Among 12 point defects in crystals that contain iron, a crystal with a defect formation energy of 4.453 eV, within 0.200 eV, is sought. Calculations with r2SCAN in the unnamed code are carried out for one candidate after another.

The maximum shift of a host atom of each candidate, known from earlier calculations, is listed in the following table.

| candidate | crystal structure | defect | max. shift of a host atom (Å) |
|---|---|---|---|
| FeCo2Ni | P3m1 | Co vacancy (next to 9 Co and 3 Fe), cell of 35 atoms | 0.05 |
| Zr2Fe | I4/mcm | H interstitial, cell of 25 atoms | 0.04 |
| LaFeSi | P4/nmm | La vacancy, cell of 23 atoms | 0.05 |
| MnFe3 | P-6m2 | Fe vacancy (next to 12 Fe), cell of 35 atoms | 0.03 |
| CaFeSeO | Pnma | Fe interstitial, cell of 33 atoms | 0.89 |
| FeCoNi2B4 | Pm | Fe-on-Ni antisite (site 2 of 2), cell of 32 atoms | 0.05 |
| Ba2NbFeO6 | P4/mmm | Cu interstitial, cell of 31 atoms | 0.43 |
| CsFeS2 | Immm | Fe vacancy, cell of 31 atoms | 0.18 |
| Zr6Al2Fe | P-62m | Al vacancy, cell of 26 atoms | 0.27 |
| FeCo8Ni3 | P-31m | Fe-on-Ni antisite (site 1 of 2), cell of 36 atoms | 0.01 |
| Al2Fe | Fddd | Fe vacancy, cell of 47 atoms | 0.12 |
| FeTe2 | Pnnm | Fe vacancy, cell of 23 atoms | 0.08 |

Among point defects in crystals that contain iron, a larger maximum shift of a host atom has mostly been found together with a higher defect formation energy in earlier results, and the selection was guided accordingly.

First, the La vacancy in LaFeSi is calculated, giving a defect formation energy of 3.072 eV. Since the value is too low, a candidate with a larger maximum shift of a host atom is chosen. The Fe vacancy in CsFeS2 (0.18 Å) gives 4.356 eV. The target of 4.453 eV is matched within the tolerance by this crystal, and the search was closed after two runs.